## Finding the biaxial strain in the (001) plane at which Ba2SnPbO6 (P4/mmm) has a given density

Find the biaxial strain in the (001) plane for which the density of Ba2SnPbO6 (P4/mmm) equals 7.77 g/cm³, within 0.02 g/cm³. The calculations use PBEsol and run in VASP 6.6.1. The runs can be done at -2.25, -1.5, -0.75 and 0 %. No other settings are possible.

The first run is at -1.5 %. It gives 7.90 g/cm³. The value so far is too high. We know that stretching a crystal usually lowers its density. So the next setting is 0 %, on the side this points to. It gives 7.73 g/cm³. Now the target is bracketed by -1.5 % and 0 %. A run at -0.75 % gives 7.82 g/cm³. No setting meets the tolerance. The target 7.77 g/cm³ falls between the results for -0.75 % and 0 %, which are neighbouring settings. The closer of the two is 0 %. It gives 7.73 g/cm³. A linear estimate puts the target at about -0.33 %.